The biaxial strain in its plane is sought at which the electron affinity of InS (single layer) comes to 4.40 eV (tolerance 0.02 eV). Method: PBEsol in VASP. Runs are possible only at -1.5, -0.75, 0, +0.75 and +1.5 %.

The run at 0 % comes out at 4.49 eV. Too high, but which way to go is not yet known. At +1.5 %: 4.65 eV. A straight line through the last two runs reaches the target near -0.84 %. The nearest available setting, -0.75 %, gives 4.41 eV. The target of 4.40 eV is met within the tolerance, and the search stops here.

The table lists every run above in order of execution.

```
strain (%)  electron affinity (eV)
0                             4.49
1.5                           4.65
-0.75                         4.41
```